## Share of N replaced by As required for a target distance to the site's neighbours in TaMoN (P4/nmm)

For TaMoN (P4/nmm), the share of N replaced by As giving a distance to the site's neighbours of 2.413 Å, within 0.003 Å, was sought. The runs used PBEsol in the unnamed plane-wave code. Runs were available for 0, 6.25, 12.5 and 25 %, and only for these.

The first run, at 6.25 %, gave 2.407 Å. Too low so far. The direction could not be told from one run, so a run at 12.5 % was added, which gave 2.415 Å. This result, 2.415 Å at 12.5 %, met the target, and the search stopped after two runs.